This search covers 11 crystals of 5 elements. The target is a transverse speed of sound of 2.04 km/s, within 0.07 km/s. PBEsol calculations in the unnamed plane-wave code are run for one candidate at a time. The known mean atomic mass of each candidate is given in the following table.

```
candidate      structure  mean atomic mass (u)
Na2H6SeSO10           P1                    16
MgZnCd2TeS3           Pm                    67
ScAlInBP4             Cm                    40
TiZnCuAgS4           I-4                    52
BaScAlB2O7            R3                    29
Al2B4Sb2AsP3          Cm                    42
GaInAg2TeSe3          P1                    96
Ba2Fe2H2Se2O      I4/mmm                    62
Mg3CdSiSnO8          R3m                    33
Rb2KTa2NbO9         P3m1                    54
Li2ZnGeTe2Se2         P1                    71
```

The choice of candidates follows a trend seen in earlier results for crystals of 5 elements. In these, a higher mean atomic mass usually comes with a lower transverse speed of sound.

The search begins with GaInAg2TeSe3, which gives a transverse speed of sound of 1.66 km/s. The result falls short of the target. So we choose Li2ZnGeTe2Se2, whose mean atomic mass is lower at 71 u. Its result is 1.72 km/s. The value is below the target. The next candidate needs a lower mean atomic mass. Ba2Fe2H2Se2O has 62 u and gives 2.35 km/s. The target is estimated at a mean atomic mass of about 66 u by a straight line through the last two points, and MgZnCd2TeS3, with 67 u, is the closest remaining choice. It gives 2.01 km/s. This is the crystal that was looked for. No further candidates need to be checked.